# Data for crystals with the half-Heusler structure that contain arsenic: locating a given band gap

Among 8 crystals with the half-Heusler structure that contain arsenic, one with a band gap of 1.75 eV is wanted, to within 0.08 eV. The band gap is obtained for each candidate in turn with HSE06, using VASP. All crystal structures were relaxed beforehand with PBEsol. The mean atomic mass of each candidate is already known and is listed below.

```
candidate  mean atomic mass (u)
MgAgAs                    69.03
LiZnAs                    49.08
LiMgAs                    35.39
TiCoAs                    60.57
ZrCoAs                    75.03
CaAuAs                   103.99
LiHgAs                    94.15
LiCdAs                    64.76
```

Among crystals with the half-Heusler structure that contain arsenic, a higher mean atomic mass has mostly gone with a smaller band gap in earlier results, and the choice of candidates is guided by this.

For CaAuAs, the first candidate, the band gap comes out at 0.00 eV. Since the result falls short of the target, TiCoAs is chosen next for its lower mean atomic mass of 60.57 u. Its value is 1.80 eV. Being within the tolerance, this crystal satisfies the search, and no further candidates are examined.